Task: set the pressure so that the product of resistivity and mean free path of TiAl3 (I4/mmm) is 14.105 ×10⁻¹⁶ Ω m², within 0.020 ×10⁻¹⁶ Ω m². Method: PBEsol. Program: VASP. Only the settings 0, 1.5, 3, 4.5 and 6 GPa can be computed.

The search starts at 0 GPa. The result is 14.435 ×10⁻¹⁶ Ω m². Run 1 was at an end of the available range. The value was too high. The search continues on the one remaining side. Setting 1.5 GPa gives 14.323 ×10⁻¹⁶ Ω m². A linear estimate from the last two runs gives about 4.4 GPa. The run is made at 4.5 GPa, the nearest setting. Result: 14.114 ×10⁻¹⁶ Ω m². The result is close enough to the target. No further run is needed.